**Finding a crystal with a target elastic constant C11 among crystals that contain nitrogen**

The task is to find which of 10 crystals that contain nitrogen reaches an elastic constant C11 of 415 GPa ±10 GPa. Candidates are run one by one with PET-OMat-S in UPET. Previous calculations provide the formation energy for each candidate, listed below.

| candidate | formation energy (eV/atom) |
|---|---|
| Li12MoTeN8 (P-4m2) | -0.60 |
| TiVCN (P3m1) | -0.78 |
| Ti2CrN3 (I4/mmm) | -1.34 |
| NbMoN2 (P-6) | -0.70 |
| InN (wurtzite) | 0.03 |
| Ta2NbN3 (P6_3/mmc) | -0.96 |
| ZrNb2MoN4 (P3m1) | -0.90 |
| KLiSnN2 (P-4m2) | -0.10 |
| AlGa6P4N3 (R3m) | -0.28 |
| TaCrN2 (P4/mmm) | -0.74 |

Among crystals that contain nitrogen, those with a higher formation energy have mostly had a lower elastic constant C11 in earlier results. That guides which candidate to try.

1. I started with InN. Its elastic constant C11 comes out as 199 GPa.
2. Too low. A lower formation energy should help, so the next candidate is Li12MoTeN8, with a formation energy of -0.60 eV/atom. It gives 175 GPa.
3. Li12MoTeN8 breaks the rule of thumb and moves away from the target. The formation energy isn't everything. As the value fell short of the target, Ti2CrN3, whose formation energy is lower at -1.34 eV/atom, was calculated next and gave 456 GPa.
4. Above the target. A higher formation energy is tried with Ta2NbN3 (-0.96 eV/atom), which gives 496 GPa.
5. That went against the rule of thumb: Ta2NbN3 is further from the target, so more than the formation energy matters. Since the value is too high, the next candidate is NbMoN2, whose formation energy is higher (-0.70 eV/atom). Result: 417 GPa.

So this one matches 415 GPa, and the search ends here.